For ZrPCl (P3m1), we look for the biaxial strain in the (0001) plane that gives a maximum zone-centre phonon frequency without LO shift of 344.9 cm⁻¹, accepting a deviation of 2.0 cm⁻¹. The runs are done with the unnamed plane-wave code at the LDA level. Keep in mind that calculations are possible at -2.4, -1.2, 0, +1.2 and +2.4 % and at no other settings.

Run 1 is made at -2.4 %. Result: 377.1 cm⁻¹. Because the opening run was made at an extreme setting and already gave a value that is too high, the search can only move in one direction. We continue with 0 %, which yields 362.2 cm⁻¹.

From a linear estimate through the two most recent runs, the target should lie at about +2.8 %. The next run is at +2.4 %, the nearest available setting, and gives 345.5 cm⁻¹. That is close enough to the target, and no further run is needed.